I went looking among 14 crystals that contain germanium for one with a volume per atom of 16.03 Å³ (tolerance 0.60 Å³), running UPET with PET-MAD-S 1.6 on one candidate after another.

Here are the candidates with their mean atomic mass, which I had beforehand:

<table>
<tr><th>candidate</th><th>structure</th><th>mean atomic mass (u)</th></tr>
<tr><td>Ge3N4</td><td>I-43d</td><td>39.13</td></tr>
<tr><td>Ge3Sn</td><td>Pmn2_1</td><td>84.15</td></tr>
<tr><td>Ti5W3Si6Ge2</td><td>Pmm2</td><td>69.04</td></tr>
<tr><td>NbRuGe</td><td>P-6m2</td><td>88.87</td></tr>
<tr><td>Si3Ge</td><td>P2/m</td><td>39.22</td></tr>
<tr><td>Zr2GeSnO8</td><td>Cmm2</td><td>41.81</td></tr>
<tr><td>TiNbSi3Ge</td><td>C2</td><td>49.61</td></tr>
<tr><td>Si5GeC2</td><td>R3m</td><td>29.63</td></tr>
<tr><td>Zr4GeBi7</td><td>Pm</td><td>158.37</td></tr>
<tr><td>Ge2SeS</td><td>R-3m</td><td>64.07</td></tr>
<tr><td>Li2CdGe</td><td>Heusler</td><td>49.73</td></tr>
<tr><td>SiGe2Sn</td><td>Fmm2</td><td>73.01</td></tr>
<tr><td>HfTi2VSi4Ge4</td><td>C222</td><td>60.67</td></tr>
<tr><td>Hf4Si3Ge</td><td>P2/m</td><td>108.86</td></tr>
</table>

From what we already know about crystals that contain germanium, a larger volume per atom usually comes with a higher mean atomic mass. That guided the next pick.

I started with Ge3Sn, whose volume per atom came out at 25.95 Å³. The result exceeded the target, and a candidate with a lower mean atomic mass was chosen, Si5GeC2 at 29.63 u. This gave 15.00 Å³. Following a straight line through the last two results, the target lies at a mean atomic mass of about 34.76 u. The nearest crystal left is Ge3N4 (39.13 u), and its result was 11.24 Å³. The result for Ge3N4 moved away from the target, against the rule of thumb, so the mean atomic mass clearly isn't all that counts. I carried on with the search. As the last result was too low, the search moved to a higher mean atomic mass and took SiGe2Sn (73.01 u), giving 26.41 Å³. The last two points, on a straight line, suggest a mean atomic mass of about 49.83 u. Among those left, Li2CdGe is nearest with 49.73 u. It came out at 16.31 Å³. So this one fits, and I did not need to look further.